Target: a density of 8.67 g/cm³ for Ti2NbCo9 (Cmmm), within 0.01 g/cm³, reached by adjusting the strain along [100] under uniaxial stress. Method: r2SCAN, in VASP 6.6.1. Within this protocol, a run can be made at each of 0, +1.2, +2.4 and +3.6 %, and at no setting outside this list.

At +1.2 %, the starting point, the calculation gives 8.76 g/cm³. The value so far is too high. Since stretching a crystal usually lowers its density, the next run moves to +2.4 %, which gives 8.71 g/cm³. A straight line through the last two runs reaches the target at about +3.4 %. The nearest available setting is +3.6 %, which gives 8.66 g/cm³. The result lies close enough to the target of 8.67 g/cm³, and the search stops after three runs.